We look for the pressure that brings the lattice parameter a of Cu6Pt (R-3m) to 2.576 Å, with a tolerance of 0.002 Å, using r2SCAN calculations in VASP. Calculations are possible at 0, 2.5, 5 and 10 GPa, but not at any setting in between.

At 0 GPa, the first calculation gives 2.616 Å. The current value is too high, and pressure usually shortens the lattice parameters. This points towards 2.5 GPa, where the result is 2.606 Å. A linear estimate from the last two runs puts the target at about 10.0 GPa. The nearest setting we can use is 10 GPa, giving 2.576 Å. That is within the tolerance, so the search finishes after three runs.